Searching among crystals of the NiAs type for a crystal with a target elastic constant C44

This experiment searches 12 crystals of the NiAs type for an elastic constant C44 of 30.1 GPa, allowing 6.0 GPa either way. Each candidate is calculated separately with PBEsol, using Quantum ESPRESSO. For each candidate, the table lists the formation energy obtained in earlier calculations.

| candidate | formation energy (eV/atom) |
|---|---|
| CoBi | 0.20 |
| PdSb | −0.45 |
| AlCu | −0.03 |
| PdTe | −0.34 |
| VP | −0.92 |
| TiN | −1.86 |
| AlAg | −0.08 |
| NiSb | −0.30 |
| AuSn | −0.21 |
| NbC | −0.54 |
| TiS | −1.61 |
| AlRh | −0.73 |

A guide for the search comes from earlier results for crystals of the NiAs type. Within this group, a higher formation energy mostly goes with a lower elastic constant C44.

The first candidate is TiS, with an elastic constant C44 of 182.2 GPa. The value is too high, so the search turns to a higher formation energy: AlAg, at −0.08 eV/atom, gives 33.6 GPa. This meets the target: AlAg gives 33.6 GPa. In all, two runs were needed.